Which of these 14 cadmium-doped crystals has a change in volume per atom of −0.47 %? We accept anything within 0.10 % and check candidates one by one with PET-OMat-S+D3(BJ) calculations in UPET. Earlier calculations give us the distance to the site's neighbours of every candidate, as listed here:

| candidate | crystal structure | defect | mean distance to neighbours (Å) |
|---|---|---|---|
| GaAgO2 | Pna2_1 | Cd-doped, cell of 32 atoms | 2.184 |
| GaIn3P4 | R3m | Cd-doped, cell of 32 atoms | 2.515 |
| Al2Ga3InAs6 | P3m1 | Cd-doped, cell of 48 atoms | 2.587 |
| Al2In3As3P2 | R3m | Cd-doped, cell of 30 atoms | 2.548 |
| GaIn3Se3S | P3m1 | Cd-doped, −1.6% biaxial strain in the (0001) plane, cell of 32 atoms | 2.664 |
| ZnCN2 | I-42d | Cd-doped, cell of 48 atoms | 2.224 |
| Zn3SeS2 | P3m1 | Cd-doped, cell of 36 atoms | 2.558 |
| InCuO2 | P6_3/mmc | Cd-doped, cell of 32 atoms | 2.293 |
| NaBiF4 | R-3m | Cd-doped, cell of 24 atoms | 2.401 |
| Ba2AgSb | Heusler | Cd-doped, cell of 32 atoms | 3.656 |
| GaInSeS | P-6m2 | Cd-doped, cell of 32 atoms | 2.657 |
| Al4SbAs3 | Cm | Cd-doped, +1.2% biaxial strain in the (10-10) plane, cell of 32 atoms | 2.634 |
| Al3GaO6 | R3 | Cd-doped, cell of 40 atoms | 2.245 |
| NaFeO2 | C2/m | Cd-doped, cell of 32 atoms | 2.263 |

We can use a trend from earlier results: among cadmium-doped crystals, when the distance to the site's neighbours goes up, the change in volume per atom mostly goes down. So when the change in volume per atom should be smaller, we pick a candidate whose distance to the site's neighbours is larger.

Our first choice is Cd-doped GaIn3P4, and we get −0.06 %.

The result exceeds the target. The next choice, Cd-doped Al2Ga3InAs6, has a larger distance to the site's neighbours of 2.587 Å and gives 0.71 %.

Cd-doped Al2Ga3InAs6 doesn't follow the rule of thumb, since its result lies further from the target. So there is more to it than the distance to the site's neighbours. Because the result is too high, we choose Cd-doped GaIn3Se3S, whose distance to the site's neighbours of 2.664 Å is larger. Its result is −0.40 %.

This is the one, so we stop the search here.